Finding the strain along [0001] under uniaxial stress that gives Ge3N4 (P6_3/m) a chosen density

The question is this. At what strain along [0001] under uniaxial stress does the density of Ge3N4 (P6_3/m) reach 5.166 g/cm³, within 0.007 g/cm³? We answer it with SevenNet-l3i5+D3(BJ) calculations in SevenNet. Bear in mind that the runs are limited to -1.5, 0, +1.5 and +3 %.

To begin, we take +3 %. This yields 5.125 g/cm³.
The current value is too low. It is known that stretching a crystal usually lowers its density. This points towards 0 %, which gives 5.210 g/cm³.
From the last two runs, a linear estimate gives roughly +1.6 %. The closest setting we can use is +1.5 %. There the value is 5.167 g/cm³.
This meets the target of 5.166 g/cm³. We stop here.

The table below lists every run described above, in the order in which they were made.

```
strain (%)  density (g/cm³)
3                     5.125
0                     5.210
1.5                   5.167
```